Which of 14 crystals that contain aluminium has a Debye temperature of 519.62 K, within 10.00 K? The Debye temperature is calculated with PET-OMAD-S in UPET 0.3.1, one candidate at a time. The table below lists the mean nearest-neighbour distance of every candidate, taken from earlier calculations.

```
candidate    structure  mean nearest-neighbour distance (Å)
Ti3Al3C5      P6_3/mmc                                 2.05
AlGa2InSb4        Pmm2                                 2.68
Al2AsN           P-4m2                                 2.09
Al2Ga2Sb3As         Pm                                 2.56
TiAlWC           P-6m2                                 2.27
Al2AsP          P4/mmm                                 2.57
Al2NiCu        Heusler                                 2.51
AlIn3Sb3As        Amm2                                 2.69
Al2Mo        CdI2 type                                 2.60
Al5GaInAs6P         Cm                                 2.44
Sc3Al2GaN6          Cm                                 1.95
Ta2NbAl2W3          C2                                 2.59
ScAl3Ir4         Im-3m                                 2.63
NbAlRh2         P4/mmm                                 2.61
```

Within crystals that contain aluminium, earlier results link a larger mean nearest-neighbour distance to a lower Debye temperature in most cases. Candidates are chosen with this in mind.

First, Al5GaInAs6P is calculated. Its Debye temperature is 339.26 K.

The result falls short of the target. Moving to a smaller mean nearest-neighbour distance, we take TiAlWC (2.27 Å), which gives 503.15 K.

That is too low, so a crystal with a smaller mean nearest-neighbour distance comes next: Al2AsN, with a mean nearest-neighbour distance of 2.09 Å. It gives 504.20 K.

Since the value is below the target, the next candidate has a smaller mean nearest-neighbour distance: Ti3Al3C5 at 2.05 Å, giving 901.11 K.

Based on the results so far and the search rule, the wanted crystal should have a mean nearest-neighbour distance between 2.05 Å and 2.09 Å. None of the untried candidates lies in this range. The closest result was that of Al2AsN, at 504.20 K.